**Finding the share of B replaced by Al that gives BP (zinc blende) the Debye temperature we want**

Our goal here is a Debye temperature of 851 K for BP (zinc blende), within 30 K. We vary the share of B replaced by Al and calculate each setting with revPBE+D3 in GPAW. We can only run calculations at 0, 25, 50, 75 and 100 %, so those are the settings we have to work with.

Running first at 50 %, we get 718 K.

That is too low, and one run doesn't tell us which way to go, so we try 25 % next, which gives 845 K.

That is within the tolerance, so we stop here after two runs.